# Finding a target density of states near the Fermi level among films that contain tungsten

A density of states near the Fermi level of 0.96 states/eV per atom, within 0.02 states/eV per atom, is looked for among 11 films that contain tungsten. Candidates are calculated singly with PBE in the unnamed plane-wave code. From earlier calculations, the following values of mean nearest-neighbour distance are available for the candidates:

| candidate | crystal structure | film | mean nearest-neighbour distance (Å) |
|---|---|---|---|
| TaW2Mo(001) | – | 9 Å, Ta at the surface | 2.70 |
| WMoN(110) | Imma | 7.5 Å | 2.03 |
| WO2(100) | rutile | 7.5 Å | 1.95 |
| HfWN2(11-20) | P-6m2 | 8.8 Å | 2.13 |
| TaWMo2(010) | Cmm2 | 6.8 Å | 2.72 |
| W3Si4Ge2(100) | C2/m | 12.0 Å | 2.60 |
| Mn2WB4(010) | Immm | 4.6 Å | 1.95 |
| TiW2(010) | Cmmm | 6.7 Å | 2.71 |
| VWMoSi6(100) | Fmm2 | 4.5 Å | 2.50 |
| WB(110) | I4_1/amd | 6.7 Å | 2.02 |
| Zr3PtRuW2Si2(010) | – | 12 Å, Pt at the surface | 2.59 |

Earlier results for films that contain tungsten show that those with a larger mean nearest-neighbour distance mostly have a higher density of states near the Fermi level. This was used to guide the choice of candidates.

First, HfWN2(11-20) is tried, giving 0.48 states/eV per atom. Since the value is too low, a larger mean nearest-neighbour distance is looked for. TaWMo2(010) (2.72 Å) is chosen and gives 0.96 states/eV per atom. The target of 0.96 states/eV per atom is met within the tolerance, so this crystal is the one that was looked for.